Which of 12 crystals that contain europium has a bulk modulus of 68.5 GPa, within 5.0 GPa? To answer this, MACE-MPA-0 calculations are run in MACE 0.3.16 on one candidate after another.

The formation energy of each candidate, known from earlier calculations, is listed in the table below.

| candidate | structure | formation energy (eV/atom) |
|---|---|---|
| EuCd2SbAs | P3m1 | -0.56 |
| Eu2Al5GaPt2 | Amm2 | -0.79 |
| EuTe | rock salt | -1.71 |
| EuZnCdP2 | P3m1 | -0.66 |
| EuGdO2 | R3m | -2.94 |
| EuZnS2 | R-3m | -1.25 |
| EuCd2SbAs | P-3m1 | -0.56 |
| Eu3Zn6As5P | P31m | -0.70 |
| CaEuMn4P4 | P2/m | -0.71 |
| CaEuTi2O6 | P4/mmm | -3.26 |
| EuTi2PbO6 | P4/mmm | -2.88 |
| BaEuAl8 | Cmmm | -0.25 |

Among crystals that contain europium, earlier results show that those with a higher formation energy mostly have a lower bulk modulus. This trend guided the choice of candidates. The search begins with EuCd2SbAs (P-3m1), for which the calculation gives 45.3 GPa. The value falls short of the target, and the search therefore moves to a lower formation energy. For EuZnS2, with a formation energy of -1.25 eV/atom, the result is 64.8 GPa. With this result the search is complete: this crystal is the one that was looked for, and it took two runs to find it.